Screening films that contain aluminium for a target ionisation energy

Which of 14 films that contain aluminium has an ionisation energy of 6.040 eV, within 0.040 eV? We calculate the ionisation energy for one candidate at a time with HSE06@PBE in GPAW. All calculations use structures relaxed beforehand with r2SCAN.

From earlier calculations, the band gap of every candidate is already known:

```
candidate         crystal structure    film  band gap (eV)
Al2Ga2AsP3(010)                  Cm   3.9 Å           2.76
Al2InP3(100)                   Imm2   4.0 Å           2.97
Al2GaN3(11-20)                P-3m1   8.7 Å           1.71
AlP(11-20)                 wurtzite   3.9 Å           3.05
AlGaInAs3(11-20)               P3m1   4.2 Å           2.41
AlInP2(100)                  Pmn2_1   6.0 Å           1.86
AlBPN(11-20)                   P3m1   9.5 Å           2.41
AlGa2AsP2(11-20)               P3m1   5.9 Å           1.12
Al2GaSbAs2(100)               I-4m2   8.4 Å           1.44
AlGa2As3(010)                Cmc2_1   6.9 Å           2.07
GaAlAs2(010)                     Cm   8.0 Å           2.26
Al4GeO8(001)                   C2/m   7.6 Å           3.70
Al2GaAs3(010)                  Imm2  18.3 Å           1.61
AlAs(001)                      Pa-3   3.5 Å           2.63
```

For films that contain aluminium, earlier results indicate that the band gap and the ionisation energy mostly rise together. The search therefore picks candidates by their band gap. First, we calculate AlGaInAs3(11-20) and obtain 5.747 eV. The result lies below the target. We move to a larger band gap and take Al2Ga2AsP3(010) (2.76 eV), which yields 6.190 eV. A linear estimate from the last two results points to a band gap near 2.64 eV. The closest remaining candidate is AlAs(001), at 2.63 eV, and it yields 6.056 eV. The search therefore ends with this crystal as the one sought.